Our goal is a formation energy of -0.456 eV/atom, within 0.050 eV/atom, among 8 crystals of space group Pmmm that contain nitrogen. We run SevenNet-0 in SevenNet on one candidate at a time. The table below lists the mean nearest-neighbour distance of each candidate, taken from earlier calculations.

| candidate | mean nearest-neighbour distance (Å) |
|---|---|
| Ti2INF2 | 2.1603 |
| ScGa2InN4 | 2.2191 |
| Ti2NClF2 | 2.0960 |
| Nb4CN3 | 2.1957 |
| Ti2BrNF2 | 2.1213 |
| HfVN2 | 2.1485 |
| ZrVN2 | 2.1810 |
| Y2ScInN4 | 2.3603 |

We can use a trend from earlier results here. For crystals of space group Pmmm that contain nitrogen, those with a larger mean nearest-neighbour distance mostly also have a higher formation energy.

We start with Nb4CN3, which gives -0.854 eV/atom. To bring the result up, we choose ScGa2InN4, whose mean nearest-neighbour distance of 2.2191 Å is larger. Its result is -0.429 eV/atom. This crystal meets the target of -0.456 eV/atom within the tolerance, so we stop after two runs.